### Screening crystals of space group Cm for a given formation energy

The aim was to find, among 14 crystals of space group Cm, a crystal whose formation energy is −1.212 eV/atom to within 0.050 eV/atom. Each candidate was calculated separately using PBEsol in Quantum ESPRESSO 7.5. The mean atomic mass of each candidate is already known and is listed below.

| candidate | mean atomic mass (u) |
|---|---|
| Cs2Ge2Br3Cl3 | 75.7 |
| YGaIn4N6 | 58.5 |
| Al6PN5 | 21.9 |
| In2B4P3N3 | 34.0 |
| Ge2Sn2SeS3 | 69.7 |
| In2Ag2Bi | 130.9 |
| LiAsSe2 | 60.0 |
| AlGa3In2As6 | 76.3 |
| InPN2O | 38.0 |
| YScAlN3 | 33.8 |
| Al4InBN6 | 26.5 |
| Hg3PbTe2Se2 | 152.8 |
| ZrTiCu2 | 66.5 |
| MnCr2CoB2 | 39.9 |

Earlier results for crystals of space group Cm show that those with a higher mean atomic mass mostly also have a higher formation energy, and this is used to guide the choice of candidates.

For the first candidate, InPN2O, the formation energy comes out as −0.618 eV/atom.

The value is too high. Moving to a lower mean atomic mass, the next candidate was Al6PN5, with 21.9 u, and it gave −1.177 eV/atom.

This is the crystal in question, and the search ends after two runs.